## Search over biaxial strain in the (001) plane for the target mean nearest-neighbour distance of Ba2TiRuO6 (P4/mmm)

For Ba2TiRuO6 (P4/mmm), we vary the biaxial strain in the (001) plane and calculate the mean nearest-neighbour distance with PBE in SIESTA 5.4.2 until it meets 2.1495 Å, within 0.0010 Å. For this question, the workflow performs runs at -1.5, -1, -0.5 and 0 % and at no intermediate setting.

The search begins at 0 %, with a result of 2.1708 Å.

The value so far is too high. Since stretching a crystal usually moves its atoms apart, the search moves to −0.5 %, which gives 2.1647 Å.

A straight line through the two latest results meets the target near −1.75 %, so the next run uses −1.5 % and returns 2.1501 Å.

With the result inside the tolerance around the target of 2.1495 Å, the search finishes after three runs.

The following table collects every run from this report in the order of execution.

\begin{tabular}{lr}
\hline
strain (\%) & mean nearest-neighbour distance (Å) \\
\hline
0 & 2.1708 \\
-0.5 & 2.1647 \\
-1.5 & 2.1501 \\
\hline
\end{tabular}